## Searching among crystals that contain nitrogen for a given density

There are 11 crystals that contain nitrogen to choose from. We want one whose density is 11.4 g/cm³, within 0.3 g/cm³, and we calculate one candidate at a time with MACE-MPA-0 in MACE.

The table below gives the mean atomic mass of each candidate, which is known in advance.

\begin{tabular}{lrr}
\hline
candidate & structure & mean atomic mass (u) \\
\hline
Zr5CN4 & I4/m & 52 \\
Hf3Si2GeN8 & Pm & 55 \\
Pt2IN & P-4m2 & 133 \\
AlBN2 & P-4m2 & 16 \\
Al2Ga2As2PN & Cm & 49 \\
Ta2N & P-31m & 125 \\
La3Sn2N3O4 & Immm & 63 \\
Sc3Ga2N5 & C2/m & 34 \\
AlIn3SbN3 & R3m & 67 \\
CrN & rock salt & 33 \\
Al2In2Sb3N & Cmm2 & 83 \\
\hline
\end{tabular}

In earlier results for crystals that contain nitrogen, crystals with a higher mean atomic mass mostly show a higher density. The choice of candidate follows this trend.

Our first calculation is for CrN. The density is 6.3 g/cm³.

The value is below the target. We therefore choose Al2In2Sb3N, which has a higher mean atomic mass of 83 u, and obtain 5.2 g/cm³.

With Al2In2Sb3N we moved away from the target, not toward it. The mean atomic mass is a guide, not a rule, so the search continues. We are below the target, so the next crystal should have a higher mean atomic mass. Pt2IN fits, with 133 u, and gives 11.4 g/cm³.

This is within the tolerance of the target, so this crystal is the one we were looking for.